# Crystals of space group P3m1 screened by density

The aim is to find, among 13 crystals of space group P3m1, one with a density of 3.7 g/cm³, within 0.2 g/cm³. Candidates are calculated one after another with PBE in GPAW 26.7.0. For each candidate, the mean atomic mass is already available:

| candidate | mean atomic mass (u) |
|---|---|
| TiCrN2 | 32.0 |
| TaWMoP3 | 92.3 |
| Si5Ge3Pb4 | 98.9 |
| MnCdTe2 | 105.6 |
| In2Cu2Au3SnBi | 141.7 |
| Ga3PN2 | 44.7 |
| AlGa5As5P | 65.1 |
| Ge3Sn | 84.1 |
| ZnCd3Se2S2 | 78.1 |
| Cd2HgSe3 | 110.4 |
| YAl3B2N6 | 23.0 |
| InCuAu | 125.1 |
| Hg2BiBr | 172.5 |

Among crystals of space group P3m1, a higher mean atomic mass mostly goes with a higher density, according to earlier results. The search uses this as a guide.

For a start, TiCrN2 is taken. Its density is 4.6 g/cm³.

That is too high, so the next candidate has a lower mean atomic mass: YAl3B2N6, with 23.0 u. It gives 3.7 g/cm³.

The result meets the target value 3.7 g/cm³. This crystal is the one sought, found after two runs.